# TiFe2BiO6 (R3): the pressure required for a given lattice parameter a

The pressure at which the lattice parameter a of TiFe2BiO6 (R3) reaches 5.329 Å, within 0.002 Å, was determined by calculations with PET-OMat-S in UPET 0.3.1. Runs can only be carried out at the following settings: 0, 1.5, 3 and 6 GPa.

First, a run at 3 GPa was made, giving 5.305 Å. The run so far gave a value that is too low, and pressure usually shortens the lattice parameters. This points towards 1.5 GPa, which was run next and gave 5.317 Å.

A linear estimate from the last two runs puts the target at about 0.0 GPa, so the nearest setting available, 0 GPa, was used next. It gave 5.329 Å. With this result the target of 5.329 Å is reached within the tolerance, and the search was ended after three runs.